Finding the thickness of a film with (110) faces for a set minimum direct gap in HgSe (zinc blende)

The search varies the thickness of a film with (110) faces until the minimum direct gap of HgSe (zinc blende) matches 1.359 eV within 0.050 eV, using HSE06 in VASP. The calculations use crystal structures relaxed beforehand with another method, PBE. Runs are possible at 4.4, 6.6, 8.9 and 11.1 Å only.

A first run at 8.9 Å returns 1.266 eV. Too low so far. Since one run cannot show the direction, the search tries 11.1 Å next, which gives 0.950 eV. The direction was wrong. The next run, at 4.4 Å on the opposite side, gives 1.890 eV. Since the results at 4.4 Å and 8.9 Å bracket the target, the search continues at 6.6 Å, between the two. This gives 1.390 eV. The search stops at 6.6 Å, which gives 1.390 eV and so meets the target. It needed four runs.

The following table gives all runs in the order in which they were made.

| thickness (Å) | minimum direct gap (eV) |
|---|---|
| 8.9 | 1.266 |
| 11.1 | 0.950 |
| 4.4 | 1.890 |
| 6.6 | 1.390 |